The question is this. Which of 10 point defects in crystals that contain fluorine has a maximum gap near the Fermi level of 6.58 eV, within 0.20 eV? The maximum gap near the Fermi level is calculated for one candidate at a time, with r2SCAN in the unnamed code. The change in volume per atom of each candidate is known from earlier calculations. The values are listed below.

| candidate | crystal structure | defect | change in volume (%) |
|---|---|---|---|
| MnF2 | P4_2/mnm | Fe-doped, cell of 24 atoms | -0.986 |
| SrCuSeF | P4/nmm | S-doped, cell of 32 atoms | -0.874 |
| Pb2BrClF2 | P4mm | S-doped, cell of 24 atoms | 0.570 |
| NaLi4F5 | I4/mmm | Cd-doped, cell of 50 atoms | 6.080 |
| BaMgF4 | Cmc2_1 | 12.5% Cl | 14.072 |
| Ag3SO4F | P-43m | Na-doped, cell of 36 atoms | -0.707 |
| RbMgF3 | cubic perovskite | 25% Sr | 3.572 |
| ZnF2 | rutile | Al-doped, cell of 48 atoms | 0.250 |
| LiAuF6 | R-3 | Ni-doped, cell of 32 atoms | -2.548 |
| ZrZnF6 | Fm-3m | 16.7% O | 1.475 |

Earlier results for point defects in crystals that contain fluorine show a pattern. Those with a larger change in volume per atom mostly have a larger maximum gap near the Fermi level. This guides the choice of candidates.

We begin with S-doped Pb2BrClF2. The result is 2.08 eV. The result lies below the target. We therefore turn to a crystal with a larger change in volume per atom: Cd-doped NaLi4F5, at 6.080 %. Its value is 5.52 eV. Too low. We move to a larger change in volume per atom and select BaMgF4 with 12.5% Cl, with 14.072 %. There the value is 6.61 eV. With this result the target is met. The search ends here.